Surface energy as a selection criterion for films with (11-20) faces

From a set of 10 films with (11-20) faces, a crystal with a surface energy of 2.296 J/m² is sought, with a tolerance of 0.040 J/m². The surface energy is computed for one candidate at a time using LDA in CP2K. The mean nearest-neighbour distance of each candidate is known from earlier calculations and is listed below.

```
candidate,crystal structure,film,mean nearest-neighbour distance (Å)
LaYO3(11-20),P3m1,7.6 Å,2.20
GaAlN2(11-20),P3m1,6.3 Å,1.83
NiTe(11-20),NiAs type,7.9 Å,2.50
SiGePbC(11-20),P3m1,3.8 Å,1.98
CuCl(11-20),wurtzite,3.7 Å,2.18
HgGeSb2(11-20),R3m,9.0 Å,2.63
Ca2IN(11-20),R-3m,7.5 Å,2.48
ZnCdTe2(11-20),P3m1,4.4 Å,2.59
CdSnTe2(11-20),R-3m,6.5 Å,2.89
Ga2AsP(11-20),P3m1,5.9 Å,2.34
```

Previous calculations on films with (11-20) faces show a tendency for the surface energy to be lower when the mean nearest-neighbour distance is larger. This tendency informs the choice of the next candidate.

HgGeSb2(11-20) is taken as the first candidate. The calculated surface energy is 0.399 J/m². As the result is too low, a candidate with a smaller mean nearest-neighbour distance is taken next. For GaAlN2(11-20) (1.83 Å), the calculation gives 2.277 J/m². With this result the search is complete after two runs. The crystal matches 2.296 J/m² within the tolerance.